Adjusting thickness of a film with (110) faces to reach a target band gap in AgGaS2 (I-42d)

Goal: find the thickness of a film with (110) faces at which the band gap of AgGaS2 (I-42d) equals 1.66 eV to within 0.01 eV. Method: PBEsol calculations in GPAW. Only the following settings can be used in a run: 6, 8, 10 and 12 Å.

We start at 10 Å. The result is 1.59 eV. The result is too low, and one point does not give a direction. A second run at 12 Å gives 1.52 eV. That step was in the wrong direction. A run at 8 Å, on the other side, gives 1.66 eV. The result meets the target of 1.66 eV within the tolerance. The search stops here.